The aim is to find the biaxial strain in the (001) plane at which the Fermi velocity of Si2GeC (P-4m2) reaches 4.6 ×10⁵ m/s, within 0.1 ×10⁵ m/s. Calculations with LDA in SIESTA answer this. Runs were possible only at the settings -2, -1, 0 and +1 %.

The starting point is 0 %. It gives 4.9 ×10⁵ m/s. This is too high. One run does not show which direction to go, so a second run is made at +1 %. It gives 4.6 ×10⁵ m/s. The tolerance is met, and the search stops after two runs.